On the thickness of a film with (100) faces required for a target minimum direct gap in RbLiS (P4/nmm)

For RbLiS (P4/nmm), the thickness of a film with (100) faces is sought at which the minimum direct gap comes to 2.33 eV, with a tolerance of 0.01 eV. Each run uses PBEsol as implemented in VASP 6.6.1. The available runs are restricted to the settings 6.5, 8.7, 10.9 and 13.1 Å.

The first run, at 6.5 Å, gives 2.13 eV.

Because the initial run was made at the extreme setting and its value was too low, the search could continue in one direction only. At 10.9 Å the value is 2.33 eV.

The value is within the tolerance of the target, so the search stops here, after two runs in total.